## WMoS4 (P-6m2): adjusting the pressure to reach a given lattice parameter c

Using VASP 6.6.1 and PBE+D3(BJ), we look for the pressure at which the calculated lattice parameter c of WMoS4 (P-6m2) equals 11.644 Å, allowing a deviation of 0.030 Å. Keep in mind that runs are available only at 0, 2, 4 and 6 GPa, so the answer has to be one of these values.

The first calculation, at 0 GPa, yields 12.101 Å. Our current result is too high, and we know that pressure usually shortens the lattice parameters. This tells us which side of the range to search, and the next run, with 2 GPa, gives 11.833 Å.

If we draw a straight line through the two most recent results, it meets the target near 3.4 GPa. We therefore run at 4 GPa, the closest setting we can use, and get 11.651 Å. This meets the target of 11.644 Å within the tolerance, and the search is complete.

Taken together, the calculations above make up the following list of runs, given in chronological order.

```
pressure (GPa)	c (Å)
0	12.101
2	11.833
4	11.651
```